Let's find a crystal among 12 crystals that contain erbium whose net spin moment per atom is 1.419 μB, within 0.030 μB. We run VASP with r2SCAN on one candidate at a time. From earlier calculations, we already know the density of states near the Fermi level of each candidate:

| candidate | structure | DOS within 0.2 eV of the Fermi level (states/eV per atom) |
|---|---|---|
| ErAlAu | half-Heusler | 1.242 |
| ErSb | rock salt | 3.616 |
| LiErHg2 | Heusler | 1.243 |
| ErP | rock salt | 2.506 |
| ErNiSb | half-Heusler | 2.091 |
| ErH2 | fluorite | 2.184 |
| ErS | rock salt | 3.472 |
| ErCd | CsCl type | 1.807 |
| ErAl3 | Cu3Au type | 1.922 |
| ErMg | CsCl type | 2.414 |
| ErAs | rock salt | 3.477 |
| ErNiBi | half-Heusler | 0.553 |

To choose the next candidate, we lean on earlier results for crystals that contain erbium, which show that those with a higher density of states near the Fermi level mostly have a larger net spin moment per atom.

1. We start with ErAlAu, and its net spin moment per atom comes out as 1.121 μB.
2. This is below the target. The next crystal is ErH2, whose density of states near the Fermi level of 2.184 states/eV per atom is higher. It gives 0.859 μB.
3. With ErH2 we actually got further from the target, which the rule of thumb didn't predict. Clearly the density of states near the Fermi level doesn't decide everything. With the value below the target, ErSb is tried next for its higher density of states near the Fermi level of 3.616 states/eV per atom. The result is 1.409 μB.

That matches the target of 1.419 μB, and we can stop after three runs.